### Setting the electron affinity of MgCd2HgSe4 (Cm) by thickness of a film with (010) faces

At which thickness of a film with (010) faces does the electron affinity of MgCd2HgSe4 (Cm) reach 3.70 eV, within 0.03 eV? Calculations with AM05 in SIESTA 5.4.2 answer this question. Only the following settings are available for the runs: 4.3, 6.4, 8.6 and 10.7 Å.

Starting at 6.4 Å, the calculation yields 3.97 eV.
Since the value is too high and the direction is not yet known, a second run follows at 8.6 Å, giving 4.26 eV.
Wrong direction. Going to the other side, to 4.3 Å, gives 3.70 eV.
Since the result falls within the tolerance of the target, the search ends.